Task: among 8 point defects in crystals that contain gold, find one with a change in volume per atom of 0.7 %, within 0.1 %. Each candidate is calculated in turn with PBEsol in SIESTA.

The distance to the site's neighbours of every candidate is known from earlier calculations. Here they are.

| candidate | crystal structure | defect | mean distance to neighbours (Å) |
|---|---|---|---|
| CuAu2Sn3 | Cmc2_1 | 16.7% As | 2.7723 |
| CaAuAs | P6_3/mmc | 12.5% La | 3.2266 |
| In2AuSn2 | Aea2 | 25% Zn | 2.8506 |
| CuAu5Sn6 | R-3 | 10% Zn | 2.7923 |
| Au5Sn | R32 | 20% Pd | 2.9055 |
| MnAuSb | half-Heusler | 25% Co | 2.7413 |
| InAu3 | Pmmn | 12.5% Sn | 2.9710 |
| CuAuSn2 | P3m1 | 5.56% Pb | 2.8526 |

We choose by distance to the site's neighbours. For point defects in crystals that contain gold, a larger distance to the site's neighbours has mostly gone with a larger change in volume per atom.

The calculation for InAu3 with 12.5% Sn comes first. It gives a change in volume per atom of 0.4 %.

Below the target. The next candidate, CaAuAs with 12.5% La, has a larger distance to the site's neighbours of 3.2266 Å. It gives 0.6 %.

So this is the crystal we wanted. It meets 0.7 %.